The goal is a crystal with a surface energy of 0.4 J/m², within 0.1 J/m², from among 15 films with (10-10) faces. Each candidate is computed separately using PBE in Quantum ESPRESSO.

Values of the mean nearest-neighbour distance from earlier calculations are given below for all candidates.

```
candidate       crystal structure    film  mean nearest-neighbour distance (Å)
ZrTa2C3(10-10)              P-3m1   5.6 Å                                2.044
InN(10-10)               wurtzite   9.3 Å                                2.113
AlAg(10-10)                 P-3m1   5.1 Å                                2.675
WAs(10-10)               wurtzite   5.2 Å                                2.534
TaMoN2(10-10)               P-3m1   7.5 Å                                2.136
Zr2CN(10-10)                P-3m1   5.6 Å                                2.225
TaNbN2(10-10)               P-3m1  10.1 Å                                2.105
NiBi(10-10)             NiAs type   3.6 Å                                2.652
NbMnP2(10-10)               P-3m1   5.7 Å                                2.393
CoCu(10-10)             NiAs type   6.5 Å                                2.443
HfMoP(10-10)                P-62m  18.0 Å                                2.567
MgS(10-10)                 P6_3mc   3.5 Å                                2.291
NaHg2(10-10)               P6/mmm   4.5 Å                                3.170
YAl2N3(10-10)               P-3m1   5.4 Å                                1.888
AlN(10-10)               P6_3/mmc  14.3 Å                                1.901
```

Among films with (10-10) faces, a larger mean nearest-neighbour distance has mostly gone with a lower surface energy in earlier results. The choice of candidates follows this. The calculation for CoCu(10-10), the first candidate, yields 1.7 J/m². To bring the value down, a candidate with a larger mean nearest-neighbour distance is taken: NaHg2(10-10), at 3.170 Å. The result is 0.3 J/m². This crystal is the one sought, and the search ends.